Looking for the right minimum direct gap among crystals of space group Pnma

We're looking among 8 crystals of space group Pnma for one with a minimum direct gap of 2.6 eV, to within 0.1 eV. We work through them one by one, using r2SCAN+D4 in the unnamed plane-wave code. Let's start from what we have: the volume per atom of every candidate, known from earlier calculations.

```
candidate  volume per atom (Å³)
SrZnO2                     13.6
BiSI                       31.5
Sb2S3                      24.9
SeC2S2N2                   19.4
CaH2                       11.7
BiSbSe3                    28.3
H4CSN2                     10.6
Sr3SiO                     25.5
```

Earlier results for crystals of space group Pnma show that those with a larger volume per atom mostly have a smaller minimum direct gap. We can use that to guide the choice.

1. We start with SrZnO2, and its minimum direct gap comes out at 2.8 eV.
2. The value being too high, the search turns to SeC2S2N2, which has a larger volume per atom (19.4 Å³). Its calculated value is 2.6 eV.

That's within the tolerance of the target, so we have found our crystal.